We want to find the pressure at which ZnS (wurtzite) attains a band gap of 4.1 eV, to within 0.1 eV. This is done with a series of calculations using G0W0@PBEsol in VASP. Before these calculations, the crystal structures had been relaxed with a different method, namely PBEsol. The settings available for the runs are limited to 0, 4, 8 and 16 GPa.

A first calculation at 0 GPa returns 3.4 eV. The first run already used a setting at one end of the available range, and its value came out too low. Only settings on one side of it are therefore left to try, so the search moves on to 8 GPa, which gives 3.8 eV.

Drawing a straight line through the two latest results, we expect the target near 14.0 GPa. We therefore run at 16 GPa, the closest setting available, and obtain 4.1 eV. This lies within the tolerance of the target, so the search ends here.